The question addressed here is which of 10 films with (100) faces that contain nitrogen has a minimum direct gap of 1.25 eV, within 0.05 eV. The minimum direct gap is calculated for one candidate at a time with PBE in Quantum ESPRESSO.

Earlier calculations provide the mean nearest-neighbour distance of each candidate, as listed in the following table.

| candidate | crystal structure | film | mean nearest-neighbour distance (Å) |
|---|---|---|---|
| Al4N3F3(100) | C2 | 12.3 Å | 1.87 |
| YAlGaN3(100) | P2_1 | 15.3 Å | 1.95 |
| Mg2SiSnN4(100) | I-4 | 4.7 Å | 1.90 |
| Al2PN(100) | P-4m2 | 16.0 Å | 2.06 |
| AlGa2As2N(100) | I-4m2 | 3.8 Å | 2.17 |
| YSc2InN4(100) | I-4m2 | 4.7 Å | 2.18 |
| Ga4In2AsP4N(100) | – | 8 Å, N at the surface | 2.28 |
| GaAlN2(100) | Pmn2_1 | 6.3 Å | 1.85 |
| Li2CN2(100) | I4/mmm | 7.4 Å | 1.55 |
| Sc2Al3GaN6(100) | C2/m | 9.1 Å | 1.98 |

For films with (100) faces that contain nitrogen, the minimum direct gap has been found in most cases to decrease as the mean nearest-neighbour distance increases, which informs the selection of the next candidate. For GaAlN2(100), the first candidate, the minimum direct gap is found to be 2.21 eV. Because this value is above the target, the next calculation concerns Al2PN(100), whose mean nearest-neighbour distance is larger, at 2.06 Å. It returns 1.27 eV. This crystal thus satisfies the condition of the search, which ends here.